# Search over pressure for a set lattice parameter a of WMoP2I2 (Pmc2_1)

The question is which pressure brings the lattice parameter a of WMoP2I2 (Pmc2_1) to 3.4188 Å, within 0.0030 Å. Calculations with rev-vdW-DF2 in VASP 6.6.1 answer it. The available settings are 0, 1, 2 and 4 GPa. No others can be run.

Run one is at 2 GPa. It gives 3.4017 Å. So far the result is too low. Since pressure usually shortens the lattice parameters, the next setting is 1 GPa. It gave 3.4187 Å. This meets the target of 3.4188 Å within the tolerance. The search stops after two runs.